**The mean nearest-neighbour distance of PbSb2Te4 (R-3m) as a function of biaxial strain in the (0001) plane**

For PbSb2Te4 (R-3m), the biaxial strain in the (0001) plane is sought at which the mean nearest-neighbour distance equals 3.127 Å to within 0.002 Å. The calculations employ rev-vdW-DF2 and were run in Quantum ESPRESSO 7.5. The runs are restricted to 0, +1.5, +3 and +4.5 %, and no other settings are available.

The initial run was made at 0 % and produced 3.111 Å.
It is established that stretching a crystal usually moves its atoms apart. Given that the value so far is too low, the next setting to examine is +3 %, and its result is 3.143 Å.
A straight line through the last two runs reaches the target at about +1.5 %. The nearest available setting is +1.5 %, which gave 3.127 Å.
The search is therefore complete, having required three runs in total.